## Search over thickness of a film with (001) faces for a given electron affinity of ScN (rock salt)

For ScN (rock salt), we look for the thickness of a film with (001) faces at which the electron affinity equals 3.28 eV within a tolerance of 0.02 eV. The answer is found by running r2SCAN+D3(BJ)-ATM calculations in the unnamed code at several settings. Because runs are possible only at 6.8, 11.3, 15.8 and 20.3 Å, any setting outside this list lies beyond what the data set can address.

Starting at 6.8 Å, the value obtained is 3.08 eV. The search began at one end of the settings, where the result turned out too low. Only one direction was left open after that, and the following run, at 15.8 Å, gave 3.37 eV. The target now lies between the results at 6.8 Å and 15.8 Å, so the next run is at 11.3 Å, between the two, and gives 3.29 eV. The result falls within the tolerance around the target 3.28 eV, which ended the search after three runs.